### On the strain along [11-20] under uniaxial stress needed for a given density in ZrSeS (P3m1)

Calculations with PBE+D3(BJ) in VASP 6.6.1 are used to find at which strain along [11-20] under uniaxial stress the density of ZrSeS (P3m1) comes to 4.88 g/cm³, within 0.01 g/cm³. Runs could be performed at -2.4, -1.2, 0, +1.2 and +2.4 % and at no other settings.

A first calculation at 0 % gives 4.85 g/cm³. The value so far was too low. Since stretching a crystal usually lowers its density, the next run moved to -2.4 %, which gave 4.93 g/cm³. Drawing a straight line through the last two results puts the target near -0.9 %, so the next run is at -1.2 %, the closest setting available. It gives 4.89 g/cm³. The target is reached at -1.2 %, which gives 4.89 g/cm³.